An elastic constant C11 of 291 GPa, to within 9 GPa, is wanted from among 15 crystals that contain oxygen. The elastic constant C11 is worked out in MACE 0.3.16 with MACE-MPA-0, one crystal at a time.

The formation energy of every candidate is already known from earlier calculations. The values are these.

```
candidate    structure  formation energy (eV/atom)
CsPd2O3           R-3m                      −0.888
Ag3IO            Pm-3m                      −0.171
Ba2TaNbO6       P4/mmm                      −2.963
Ca8ZnCdO10        R-3m                      −2.728
SrTi2SnO6        Fm-3m                      −2.831
KScTi2O6         Fm-3m                      −2.806
Mg2GeO4          I-42d                      −2.447
LuGaIn2O6        P-6m2                      −2.251
Ba3ZrSn2O9       P-3m1                      −2.694
Sr2HfPbO6        Fm-3m                      −2.646
BaCaZr2O6        Fm-3m                      −3.298
LaAl2Ga5O12         R3                      −2.408
ZrHgSeO2        P4/mmm                      −1.748
KSn2BiO6         Fm-3m                      −1.534
Zn6CuO7            R3m                      −1.413
```

Earlier results suggest a rule for crystals that contain oxygen. Those with a higher formation energy mostly show a lower elastic constant C11, and the next candidate is picked accordingly.

Starting with Zn6CuO7, the result is 193 GPa.

Too low. The next candidate should have a lower formation energy, so Mg2GeO4 (−2.447 eV/atom) is tried. It gives 124 GPa.

Mg2GeO4 does not follow the guide: its result is further off. Formation energy alone does not decide the matter, and the search continues. Since the value is too low, BaCaZr2O6 is chosen for its lower formation energy of −3.298 eV/atom. Its result is 306 GPa.

On a linear estimate the target needs a formation energy of about −3.228 eV/atom. Among the remaining candidates, Ba2TaNbO6 is closest at −2.963 eV/atom. Its result is 297 GPa.

That result meets the target of 291 GPa, and the search stops after four runs.